Which biaxial strain in the (0001) plane gives the target volume per atom for Si3Ge2Sn (P3m1)

I searched for the biaxial strain in the (0001) plane that gave Si3Ge2Sn (P3m1) a volume per atom of 25.46 Å³ within 0.06 Å³, calculating each setting with GFN1-xTB in tblite 0.8.0. The calculations could only be run at 0, +1.2, +2.4 and +3.6 %.

Starting at +1.2 %, I got 24.63 Å³. Since stretching a crystal usually gives it more volume and the current value was too low, the next run went to +2.4 %. That run gave 25.04 Å³.

A linear estimate from the previous two points gave about +3.6 %. I ran the nearest available setting, +3.6 %, which gave 25.47 Å³. That was within the tolerance of the target, so the search stopped there.